Among 16 crystals that contain phosphorus, I searched for one whose maximum zone-centre phonon frequency without LO shift is 421.08 cm⁻¹ to within 20.00 cm⁻¹. Each candidate was calculated separately with PBE in VASP 6.6.1. The table below lists the mean atomic mass of each candidate, which was already known.

```
candidate	mean atomic mass (u)
K5PS4Cl2 (Amm2)	35.5
CsBa2PCl2 (P-6m2)	84.9
AlSbP2 (P-4m2)	52.7
In2BAs2P (I-4m2)	70.2
Mg4PI5 (P-62m)	76.3
AlGaPN (Pmm2)	35.4
Al2PN (R-3m)	24.7
MgSnP2 (P3m1)	51.2
Al2Ga3AsP4 (Imm2)	46.2
B3PN2 (Imm2)	15.2
Ti2InNi2P (R3m)	59.8
MgAgP (P-62m)	54.4
GaB3P4 (P-43m)	28.3
Al5GaP6 (P31m)	32.5
GaIn2P3 (I-4m2)	65.4
Na2InAuP2 (P-4m2)	70.0
```

Earlier results for crystals that contain phosphorus link the two properties: a higher mean atomic mass mostly means a lower maximum zone-centre phonon frequency without LO shift. I pick the candidate accordingly.

I started with Al2PN and obtained 481.14 cm⁻¹.

The result is above the target. Next came Al5GaP6, with a higher mean atomic mass of 32.5 u, which gave 426.01 cm⁻¹.

That matches the target of 421.08 cm⁻¹ within the tolerance, so this is the crystal I was after.